Calculations with PBE in Quantum ESPRESSO 7.5 determine the strain along [1-100] under uniaxial stress at which the density of Nb3Te4 (P6_3/m) comes to 7.134 g/cm³, within 0.005 g/cm³. The available settings are limited to -3, -2, -1 and 0 %.

The run at 0 % comes first and gives 7.068 g/cm³.

So far the value was too low. The next setting, -2 %, lies on the side indicated by the fact that stretching a crystal usually lowers its density. Its result was 7.133 g/cm³.

This meets the target of 7.134 g/cm³ within the tolerance, and the search stops after two runs.